# Adjustment of share of Cd replaced by Mg for a prescribed mean nearest-neighbour distance of ZnCd3Te4 (Cm)

Calculations with PBEsol in VASP were used to determine the share of Cd replaced by Mg at which the mean nearest-neighbour distance of ZnCd3Te4 (Cm) reaches 2.7133 Å, within 0.0006 Å. No settings other than 0, 33.3, 66.7 and 100 % were considered in the calculations.

First, a run at 0 % is performed, giving 2.7226 Å.

A value that was too high was obtained in the first run, which used one of the two extreme settings. The remaining candidates all lay on one side, and 66.7 % was taken next. The result was 2.7130 Å.

The target 2.7133 Å is thereby reached within the tolerance, and no further runs were made.